Goal: a band gap of 4.0 eV, within 0.2 eV. Candidates: 11 crystals with the wurtzite structure. Method: LDA (VWN) in FLEUR MaX-R8.1, one candidate per run. The atomic positions and cells were first relaxed with PBE. Each candidate has a known mean atomic mass, as follows:

| candidate | mean atomic mass (u) |
|---|---|
| BeSe | 44.0 |
| BN | 12.4 |
| BP | 20.9 |
| GaP | 50.3 |
| AlAs | 51.0 |
| ZnO | 40.7 |
| CdSe | 95.7 |
| AlN | 20.5 |
| ZnS | 48.7 |
| InAs | 94.9 |
| GaSb | 95.7 |

In crystals with the wurtzite structure, mean atomic mass and band gap mostly move in opposite directions: a higher mean atomic mass goes with a smaller band gap. Earlier results show this, and we use it here.

1. First candidate: BN. Result: 5.0 eV.
2. Since the result is too high, we choose a crystal with a higher mean atomic mass. This is AlN, at 20.5 u. Its result is 4.1 eV.

This crystal meets the target of 4.0 eV. The search ends after two runs.